The target is a lattice parameter b of 4.22 Å for Mn2Al (I4/mmm), within 0.01 Å. The setting to vary is share of Mn replaced by Re. Each run uses r2SCAN in VASP. The settings at which a calculation may be performed are restricted to 0, 25, 50, 75 and 100 %.

A first calculation at 50 % gives 4.07 Å. The value is below the target. The direction is not yet known. A second run at 0 % gives 3.93 Å.

The last change moved away from the target. The next run goes the other way, to 75 %. It yields 4.16 Å. A linear estimate puts the target near 95 %. The nearest setting available is 100 %. There the result is 4.22 Å. This result is within the tolerance. In total the search used four runs.